Target: formation energy equal to −0.434 eV/atom within 0.060 eV/atom, among 13 crystals of three elements. Method PBE, code VASP, one candidate per run. For reference, here is the mean nearest-neighbour distance of every candidate, taken from earlier calculations:

| candidate | structure | mean nearest-neighbour distance (Å) |
|---|---|---|
| Co2NiSi6 | P-3m1 | 2.30 |
| VMoB2 | I4_1md | 2.06 |
| Cu3AuCl4 | I4/mmm | 2.54 |
| Co2NiSi6 | I4/mmm | 2.31 |
| ZnSnO3 | Pnma | 2.04 |
| Co2NiRu | P-6m2 | 2.51 |
| BeAl2Ni3 | P-3m1 | 2.40 |
| IrMoSi | half-Heusler | 2.54 |
| HfWS8 | P422 | 2.27 |
| Sn2NCl | R-3m | 2.66 |
| YTi3N4 | Pm-3m | 2.22 |
| YSc4N5 | I4/m | 2.23 |
| CoNiPd | P-6m2 | 2.45 |

For crystals of three elements, previous results show a trend: larger mean nearest-neighbour distance, mostly higher formation energy. The choice of candidates follows it.

1. The calculated formation energy of ZnSnO3, the first candidate, is −1.504 eV/atom.
2. Too low, so next a crystal with a larger mean nearest-neighbour distance: Co2NiSi6 (I4/mmm) (2.31 Å), which gives −0.457 eV/atom.

That is close enough to −0.434 eV/atom to be within the tolerance, so this crystal is the one sought.